# Finding a wanted band gap among crystals of space group Pm

The aim is to find which of 10 crystals of space group Pm has a band gap of 0.93 eV, within 0.02 eV. The band gap is calculated with LDA in PySCF, one candidate at a time. Structural relaxation was done separately, with rVV10, before the properties were calculated. Before the search, the mean atomic mass of all candidates is known. The values are given below.

| candidate | mean atomic mass (u) |
|---|---|
| Sn4TeSeS2 | 93.2 |
| Ge4Se3S | 69.9 |
| Ge2SnPbSe4 | 98.4 |
| Zn3SnTeSe3 | 84.9 |
| Ge2SnPbS4 | 74.9 |
| Ge3SnTeSe3 | 87.6 |
| Ge4TeSeS2 | 70.2 |
| Pb4TeSeS2 | 137.4 |
| Ge2SnPbSe2S2 | 86.7 |
| Sn4Se3S | 93.0 |

Among crystals of space group Pm, a higher mean atomic mass has mostly gone with a smaller band gap in earlier results, and the search makes use of this.

Starting with Ge3SnTeSe3, the search obtains a band gap of 0.35 eV. The value falls short of the target. The next choice is Ge4TeSeS2, which has a lower mean atomic mass of 70.2 u, and the calculation gives 0.71 eV. The result lies below the target, so the search turns to Ge4Se3S, whose mean atomic mass of 69.9 u is lower. Its calculated value is 0.93 eV. That result is within the tolerance, so this is the crystal that was sought.